# Which strain along [001] under uniaxial stress gives ScTaO4 (P2/c) the wanted band gap

For ScTaO4 (P2/c), the strain along [001] under uniaxial stress is changed until the band gap comes to 4.16 eV, within 0.01 eV. Method: PBE. Program: CP2K. Relaxation of the structures was done earlier, with r2SCAN. Runs are available only at -1.5, 0, +1.5 and +3 %.

First run: +3 %, giving 3.94 eV. Since the first value was too low and came from an end setting, the search can only move one way. It moves to +1.5 %, which gives 4.03 eV.

A linear estimate from the last two runs puts the target at about −0.7 %. The next run is at 0 %, the nearest setting. Result: 4.10 eV. A straight line through the last two runs reaches the target at about −1.3 %. The nearest setting available is −1.5 %. It gives 4.16 eV. This meets the target of 4.16 eV. No further runs.